# Finding the strain along [11-20] under uniaxial stress that gives AlGaIn2O6 (R3) a target minimum direct gap

The target is a minimum direct gap of 3.71 eV for AlGaIn2O6 (R3), with a tolerance of 0.01 eV. We vary the strain along [11-20] under uniaxial stress and compute each setting with HSE06@PBE in GPAW. We first relax all structures with PBEsol and then run the calculations on them. We restrict the calculations to the settings -3, -1.5, 0, +1.5 and +3 %, since the setup admits no others.

We begin with a run at 0 %. It gives 3.78 eV. This is too high, and one run does not show which way to go, so we make a second run at −1.5 %. It gives 3.81 eV. A straight line through the last two runs reaches the target at about +3.5 %. The nearest available setting is +3 %, and it gives 3.62 eV. A straight line through the two latest runs points to about +0.9 %. The closest available setting, +1.5 %, returns 3.71 eV. With this result inside the tolerance around the target of 3.71 eV, the search concludes after four runs.

All runs from this protocol appear below, in the order we carry them out.

```json
[
  {"strain (%)": 0, "minimum direct gap (eV)": 3.78},
  {"strain (%)": -1.5, "minimum direct gap (eV)": 3.81},
  {"strain (%)": 3, "minimum direct gap (eV)": 3.62},
  {"strain (%)": 1.5, "minimum direct gap (eV)": 3.71}
]
```